At which share of Sn replaced by Ge does the lattice parameter a of SiSn (rock salt) come to 5.66 Å, to within 0.02 Å? Calculations with PBE in VASP 6.6.1 are used to answer this. Calculations are available only at the following settings: 0, 25, 50, 75 and 100 %.

The search begins at 100 %, where the result is 5.24 Å. At the extreme setting used first, the value was too low. This leaves only the settings on one side to be tried. The run at 50 % gives 5.47 Å. Linear estimation from the two latest results suggests a setting of about 9 %. The nearest one available, 0 %, returns 5.65 Å. This is close enough to the target of 5.66 Å to satisfy the tolerance. The search therefore ends, having required three runs.

Each of the preceding runs appears below, listed in the order of calculation.

```
share replaced (%)  a (Å)
100                  5.24
50                   5.47
0                    5.65
```